The density of crystals of space group R-3 that contain selenium and the closest match to a target

The task is to find, among 15 crystals of space group R-3 that contain selenium, one with a density of 4.86 g/cm³ within 0.20 g/cm³. Candidates are calculated one by one with MACE-MPA-0 in MACE 0.3.16.

Known values of the mean atomic mass for all candidates:

```json
[
  {"candidate": "ZnGeSe3", "mean atomic mass (u)": 74.98},
  {"candidate": "Mg3SeO6", "mean atomic mass (u)": 24.79},
  {"candidate": "Pd3PtSe8", "mean atomic mass (u)": 95.51},
  {"candidate": "NiMo6Se8", "mean atomic mass (u)": 84.41},
  {"candidate": "Ir3RuSe8", "mean atomic mass (u)": 109.12},
  {"candidate": "IrRu3Se8", "mean atomic mass (u)": 93.93},
  {"candidate": "Ir3Se8", "mean atomic mass (u)": 109.86},
  {"candidate": "Ni5CuSe6", "mean atomic mass (u)": 69.24},
  {"candidate": "CoMo6Se8", "mean atomic mass (u)": 84.43},
  {"candidate": "FeMo6Se8", "mean atomic mass (u)": 84.22},
  {"candidate": "Fe5CuSe6", "mean atomic mass (u)": 68.05},
  {"candidate": "LaMo6Se8", "mean atomic mass (u)": 89.76},
  {"candidate": "MgGeSe3", "mean atomic mass (u)": 66.77},
  {"candidate": "Mn5CuSe6", "mean atomic mass (u)": 67.67},
  {"candidate": "LaScB2Se6", "mean atomic mass (u)": 67.93}
]
```

For crystals of space group R-3 that contain selenium, earlier results link a higher mean atomic mass to a higher density in most cases. The choice of the next candidate follows this trend. Starting with Ir3RuSe8, the result is 9.82 g/cm³. The result is too high. A crystal with a lower mean atomic mass follows, Mn5CuSe6 at 67.67 u, and gives 5.72 g/cm³. By a linear estimate, the target lies at a mean atomic mass of about 58.98 u. The next candidate is MgGeSe3, nearest at 66.77 u, with a result of 4.76 g/cm³. This is the crystal that was looked for, and the search stops here.